This part of the data set records a search for the biaxial strain in the (0001) plane that brings the density of Li2TaNbO6 (R3) to 5.332 g/cm³, to within 0.020 g/cm³, using calculations with PET-OMAD-S in UPET. The settings available for runs are 0, +1.5, +3 and +4.5 %, and each run uses exactly one of them.

The search begins at 0 %, where the result is 5.758 g/cm³.

The result up to here was too high. Given that stretching a crystal usually lowers its density, the appropriate next setting was +3 %, and it gave 5.488 g/cm³.

A linear estimate from the last two runs places the target near +4.7 %, so the next run is made at the nearest available setting, +4.5 %. It yields 5.344 g/cm³.

This is within the tolerance of the target, so the search ended here after three runs.